### The biaxial strain in the (001) plane at which GaP (zinc blende) reaches a target minimum direct gap

We want to find the biaxial strain in the (001) plane at which the minimum direct gap of GaP (zinc blende) reaches 2.756 eV, within 0.007 eV. We answer this with calculations using G0W0@PBEsol in VASP. The relaxation of the structures was done beforehand, with PBEsol. The runs are limited to -1, -0.5, 0, +0.5 and +1 %.

At 0 %, the first run gives 2.741 eV. The value is too low. With only one run, we do not know which direction helps. We try −1 % next and get 2.804 eV. The target falls between the runs at −1 % and 0 %. The next run is at −0.5 %, in between. It gives 2.776 eV. The settings −0.5 % and 0 % are neighbours. The target of 2.756 eV lies between their results. Neither result is within the tolerance. The closest one is 0 %, with 2.741 eV. A straight line between the two results reaches the target at about −0.21 %.